## Selecting from crystals that contain germanium by band gap

Here the question is which of 14 crystals that contain germanium reaches a band gap of 3.614 eV, within 0.200 eV. The candidates are calculated with r2SCAN in the unnamed plane-wave code, one at a time.

The table below lists the formation energy of each candidate, taken from earlier calculations.

| candidate | structure | formation energy (eV/atom) |
|---|---|---|
| GeSn3O8 | I-42m | −1.7098 |
| Ge3Sn4C | P-43m | 0.3545 |
| Cs2GeF6 | Fm-3m | −3.0187 |
| Sc7Ga5Ge6O30 | P1 | −2.6080 |
| Au8Ge3Pb | P-4m2 | 0.2112 |
| Ge4TeSe2S5 | Cm | −0.1582 |
| HfGeO4 | P6_3mc | −2.5895 |
| Si5GeSnPb | Cm | 0.2034 |
| Si3Ge3N8 | C2 | −0.6425 |
| Zr3GeO8 | I4/mmm | −2.9594 |
| SiGeSnO6 | P1 | −2.0737 |
| BeCu2GeTe2Se2 | C2 | −0.3058 |
| NbMoGe4 | P4/mmm | −0.1714 |
| CoNi2RuGe4 | Pm | −0.2167 |

The choice is guided by earlier results for crystals that contain germanium. In these, a higher formation energy mostly comes with a smaller band gap.

Our first choice is NbMoGe4, and its band gap turns out to be 0.000 eV. Below the target: a lower formation energy is needed, and SiGeSnO6, at −2.0737 eV/atom, gives 3.718 eV. That is close enough to 3.614 eV, and the search ends with this crystal.